Calculations with rigid-ion Morse in LAMMPS are used to find the biaxial strain in the (11-20) plane at which the mean nearest-neighbour distance of Mg4Zn3O7 (R3m) comes to 2.101 Å, to within 0.005 Å. Calculations are available only at -4.5, -3, -1.5 and 0 %.

At -1.5 %, the starting point, the calculation gives 2.070 Å.

Stretching a crystal usually moves its atoms apart, as is known. As the value so far is too low, the search continues with 0 %, which produces 2.102 Å.

The value is thus close enough to the target of 2.101 Å, and the search concludes.